## Screening crystals that contain sodium for a target mean nearest-neighbour distance

Among 12 crystals that contain sodium, one with a mean nearest-neighbour distance of 2.791 Å, within 0.060 Å, is sought. Calculations with r2SCAN+D4 in VASP are run one candidate at a time. For each candidate, the known mean atomic mass is shown in the table.

```
candidate,structure,mean atomic mass (u)
NaInBr4,P3m1,76.2
Na2S,antifluorite,26.0
NaHO,R3m,13.3
NaInCl4,P3m1,46.6
NaInSe2,R-3m,73.9
NaHF2,R-3m,15.5
NaMgP,P4/nmm,26.1
NaI,rock salt,74.9
K3NaTe2O6,P-3,41.0
Na3TeF,Pm-3m,43.1
NaHO,P2_1/m,13.3
Na2Se,antifluorite,41.7
```

For crystals that contain sodium, earlier results link the mean atomic mass and the mean nearest-neighbour distance. A higher mean atomic mass mostly means a larger mean nearest-neighbour distance. The choice of candidates follows this rule.

The first candidate is NaInCl4. Its mean nearest-neighbour distance comes out at 2.638 Å.

The result is below the target. The next choice is NaInSe2, with a higher mean atomic mass of 73.9 u. It gives 2.824 Å.

This crystal is the one we looked for. The search ends here.